The question is this. At which strain along [0001] under uniaxial stress does the mean nearest-neighbour distance of ZnHgSeS (R3m) reach 2.427 Å, within 0.001 Å? Calculations with PET-OMAD-S in UPET will answer it. Runs are possible at -3.6, -2.4, -1.2 and 0 %, and at no other setting.

A first calculation at 0 % yields 2.438 Å.

The current value is too high. We recall that stretching a crystal usually moves its atoms apart. This points to -1.2 % as the next setting, and the calculation gives 2.435 Å.

Drawing a straight line through the last two points, we expect the target near -4.4 %. The run at -3.6 %, the nearest setting, gives 2.427 Å.

This lies within the tolerance of the target, so the search ends.